Here we search among 12 crystals that contain niobium for one with a volume per atom of 15.2 Å³, within 0.5 Å³. Each candidate is calculated in turn with rev-vdW-DF2 in Quantum ESPRESSO. Each candidate comes with a known mean atomic mass, as listed below.

```
candidate   structure  mean atomic mass (u)
NbGe2AsTe5       P3m1                   106
NbPI            P-6m2                    84
NbWTe4             Cm                   131
NbTe2            C2/m                   116
NbIn3P2Cl2       Fmm2                    71
NbN           WC type                    53
NbBSe            R-3m                    61
NbWTe2Se2        P3m1                   115
NbWTe2S2        P-6m2                    99
NbCrAs2Cl2      P-6m2                    61
NbMo3Te8        P-6m2                   117
TaNbS4             Pm                    67
```

Within crystals that contain niobium, earlier results show the mean atomic masses and volumes per atom mostly rising together, with a higher mean atomic mass usually meaning a larger volume per atom. This is what guides our choice.

TaNbS4 goes first, with a volume per atom of 19.4 Å³.

The result is above the target, so we pick a crystal with a lower mean atomic mass. NbN, at 53 u, gives 10.9 Å³.

The result is below the target, so we pick a crystal with a higher mean atomic mass. NbBSe, at 61 u, gives 15.0 Å³.

This is the crystal we were looking for, and the search ends here.